Target: density of states near the Fermi level = 0.21 states/eV per atom ± 0.02 states/eV per atom. Candidates: 10 crystals that contain aluminium. Method: r2SCAN+rVV10 in VASP, one candidate per run. Structures: relaxed with PBE prior to these calculations.

Known mean atomic mass of the candidates:

```
candidate,structure,mean atomic mass (u)
Al2Cu,C2/m,39.2
ZrAl2Pb,Pmm2,88.1
Ba3Hf3Al2O2,P-4m2,103.3
Al3Co2CuW2,Pmmm,78.8
Ba3Hf3Al2C2,P-4m2,102.5
AlCo2Si2,P-3m1,40.2
AlNiPt,P3m1,93.6
Al3GaAs2N2,Fmm2,41.1
AlCu,NiAs type,45.3
AlNiCuPt,F-43m,86.1
```

The choice is guided by earlier results for crystals that contain aluminium, in which a higher mean atomic mass was mostly accompanied by a higher density of states near the Fermi level. Calculation begins with Ba3Hf3Al2C2, which gives 0.47 states/eV per atom. The result exceeds the target. The next candidate has a lower mean atomic mass: AlCu (45.3 u), giving 0.22 states/eV per atom. This is the crystal sought. The search is complete after two runs.